### Mean nearest-neighbour distance among crystals of two elements

Search across 13 crystals of two elements. Target mean nearest-neighbour distance: 2.565 Å ± 0.030 Å. Each candidate is run with PET-MAD-S 1.6 in UPET 0.3.1.

Available beforehand: mean atomic mass for every candidate.

| candidate | structure | mean atomic mass (u) |
|---|---|---|
| LiGa2 | fluorite | 48.80 |
| Si9Ge | Cm | 32.54 |
| Si7Pb | I-42m | 50.47 |
| Al2Pt | antifluorite | 83.01 |
| BaPt5 | P6/mmm | 185.46 |
| GaRh | CsCl type | 86.32 |
| TaAs | P-62m | 127.94 |
| TaGe | Pm | 126.79 |
| ZnSe | P4_2/mnm | 72.18 |
| Hg2B | rutile | 137.33 |
| SiB6 | Pm-3m | 13.28 |
| GaF3 | R-3c | 31.68 |
| Li2O | antifluorite | 9.96 |

Among crystals of two elements, earlier results link a higher mean atomic mass to a larger mean nearest-neighbour distance in most cases. The search uses this to pick the next candidate.

First candidate: ZnSe. Mean nearest-neighbour distance: 2.431 Å. Result too low. Next candidate GaRh, mean atomic mass 86.32 u, higher than before. Result 2.596 Å. From a linear estimate, the target lies at a mean atomic mass of about 83.66 u. Al2Pt has 83.01 u and yields 2.561 Å. This crystal meets the target within tolerance. The search stops here.